Ir (fcc): finding the pressure that gives the wanted density

At which pressure does the density of Ir (fcc) reach 23.15 g/cm³, within 0.02 g/cm³? I answered this with PET-OMAD-S calculations in UPET. I have 0, 2.5, 5 and 7.5 GPa to choose from when setting up runs, and nothing in between.

The first run, at 0 GPa, gives 22.74 g/cm³. The result so far is too low. Since pressure raises the density, I moved to 5 GPa, which gives 23.02 g/cm³. Drawing a straight line through the last two results puts the target near 7.3 GPa. So next is 7.5 GPa, giving 23.16 g/cm³. That is close enough to 23.15 g/cm³, so I ended the search here.